Using PBE+D3(BJ) in CP2K, we calculate the minimum direct gap of 15 crystals that contain sodium one by one until one comes within 0.20 eV of 1.50 eV.

The table below lists the formation energy for each candidate, as found in earlier calculations.

| candidate | formation energy (eV/atom) |
|---|---|
| KNaCl2 (R-3m) | −2.06 |
| NaZnAs (P4/nmm) | −0.45 |
| NaMgHCl2 (P2/m) | −1.37 |
| Na2In2SeO3 (Imm2) | −1.31 |
| Na6BrClO2 (P4/mmm) | −1.56 |
| RbNaSn2I6 (P4/mmm) | −1.03 |
| NaS (P-62m) | −0.97 |
| NaS (P6_3/mmc) | −0.98 |
| BaNa2S2 (P-3m1) | −1.62 |
| Na4SrSe2F2 (P4/mmm) | −1.75 |
| NaF (rock salt) | −2.79 |
| NaBCl4 (Cmcm) | −1.38 |
| NaLiCl2 (R-3m) | −1.99 |
| NaMgAs (P4/nmm) | −0.65 |
| Na2ClF (P4/mmm) | −2.26 |

Earlier results for crystals that contain sodium show that those with a higher formation energy mostly have a smaller minimum direct gap. We use that to pick the next candidate.

The first candidate, NaF, gives 6.25 eV. That is too high. The next candidate, NaMgHCl2, has a higher formation energy (−1.37 eV/atom) and gives 4.53 eV. The result is above the target, so we move to a higher formation energy and try NaZnAs, at −0.45 eV/atom. It gives 0.62 eV. A linear estimate from the last two results points to a formation energy of roughly −0.66 eV/atom. The closest remaining candidate is NaMgAs, at −0.65 eV/atom, which gives 1.10 eV. A straight line through the last two results puts the target at a formation energy of about −0.82 eV/atom. Of the candidates left, NaS (P-62m) comes nearest (−0.97 eV/atom), and it gives 1.69 eV. The result falls inside the tolerance, so this crystal is the one we were after.